In this example we wanted to know at which strain along [1-100] under uniaxial stress the minimum optical phonon frequency of VN (WC type) reached 562.2 cm⁻¹, within 0.7 cm⁻¹. We answered this with PBEsol calculations in VASP. We could only run calculations at 0, +1, +2 and +3 %, so we limited the search to these settings.

We began with a run at 0 %, which gave 577.1 cm⁻¹. We had started at one end of the range, and the result there was already too high. Because no setting lay further out on that side, the search could only continue in the other direction. The next run used +2 % and returned 567.6 cm⁻¹. From the last two points, a straight line gave about +3.1 % for the target. The nearest available setting was +3 %. It gave 562.3 cm⁻¹. Since this was close enough to the target of 562.2 cm⁻¹, no further runs were needed.